At what biaxial strain in the (001) plane does the volume per atom of AgCl (rock salt) reach 19.609 Å³, within 0.030 Å³? We answer this with LDA calculations in SIESTA 5.4.2. Runs are limited to -1, 0, +1 and +2 %, and no intermediate settings are available.

We begin at 0 %, which gives 19.380 Å³. Physically, stretching a crystal usually gives it more volume. As the value so far is too low, the next run was made with +2 %, which yields 19.825 Å³. From the last two runs, a linear estimate puts the target at roughly +1.0 %. The run at +1 %, the nearest available setting, gives 19.602 Å³. This lies within the tolerance, and the search is complete after three runs in total.

The following table collects all of these runs in the sequence in which they were performed.

| strain (%) | volume per atom (Å³) |
|---|---|
| 0 | 19.380 |
| 2 | 19.825 |
| 1 | 19.602 |